# Target mean nearest-neighbour distance for Sn2Pb3S5 (C2/m): search over shear strain between [100] and [010]

This search targets a mean nearest-neighbour distance of 2.8603 Å, within 0.0010 Å, for Sn2Pb3S5 (C2/m), varying the shear strain between [100] and [010]. All runs use PBEsol in VASP. Calculations are available only at the following settings: 0, +1.12, +2.25 and +3.38 %.

Starting at 0 %, the calculation returns 2.8839 Å. The first run used the extreme setting at one end of the available range, and its value was already too high. Only settings on one side of it could therefore bring the value down, and the next run used +2.25 %, which gave 2.8834 Å. Moving further in the same direction, the next run at +3.38 % gives 2.8606 Å, since the last step was not sufficient. This meets the target within the tolerance. In total, three runs were needed.